### Choice of the strain along [010] under uniaxial stress for a given transverse strain of Al2Ru (Fddd)

The aim is to find the strain along [010] under uniaxial stress at which Al2Ru (Fddd) has a transverse strain of 0.111 %, to within 0.020 %. Calculations use HISS in the unnamed plane-wave code. The available settings are -1.5, -0.75, +0.75 and +1.5 %. No other settings can be run.

First run: +1.5 %, giving −0.237 %.

The value so far is too low. Since a crystal that is stretched in one direction usually shrinks across it, the next setting is +0.75 %. It gives −0.119 %.

A linear estimate from the last two runs puts the target near −0.71 %. We run at −0.75 %, the closest setting, and get 0.120 %.

That is close enough to 0.111 %. No further runs are needed.

Runs, in the order they were made:

```
strain (%)  transverse strain (%)
1.5                        −0.237
0.75                       −0.119
−0.75                       0.120
```